Setting the density of Li2AuGe (F-43m) by means of pressure

Runs with PBE in GPAW are used to find the pressure at which Li2AuGe (F-43m) reaches a density of 8.176 g/cm³. A deviation of up to 0.020 g/cm³ is accepted. Calculations are available only at 0, 1.5, 3 and 4.5 GPa.

The search starts at 3 GPa. The result is 8.027 g/cm³. A result that is too low calls for a change of setting. The change is chosen because pressure raises the density. 4.5 GPa is taken next. It yields 8.175 g/cm³. This is within the tolerance. The search ends here.